The task is to find the share of Ta replaced by Nb at which Ta2O5 (Pbam) has a volume per atom of 17.69 Å³, within 0.01 Å³. Calculations with MACE-MPA-0 in MACE 0.3.16 provide the answer. You can run the calculation only at 0, 25, 50, 75 and 100 %.

A first calculation at 100 % gives 17.72 Å³. The first value is too high, and the setting behind it already lies at the edge of the range. The remaining candidates all lie on one side, and 75 % comes next. It yields 17.65 Å³. No setting reaches the target of 17.69 Å³. The neighbouring settings 75 % and 100 % give results on either side of it, but neither lies within the tolerance. The closer one is 100 %, with 17.72 Å³. A straight line between the two results crosses the target at about 89 %.